Biaxial strain in the (100) plane as a handle on the strain normal to the plane of NbAlO4 (P2_12_12)

Using SevenNet-l3i5 in SevenNet, we vary the biaxial strain in the (100) plane for NbAlO4 (P2_12_12) until its strain normal to the plane comes to 0.777 %, within 0.100 %. Only the settings -1, -0.5, +0.5 and +1 % are available for runs.

Starting at -0.5 %, we get 0.543 %. So far the result is too low, and a crystal that is stretched in a plane usually gets thinner across it. That points to -1 % as the next setting. It gives 1.085 %. There is no setting that works here. The target of 0.777 % falls between the results for -1 % and -0.5 %, two neighbouring settings, and both miss it by more than the tolerance. -0.5 % is nearer, at 0.543 %. A straight-line estimate gives about -0.72 %.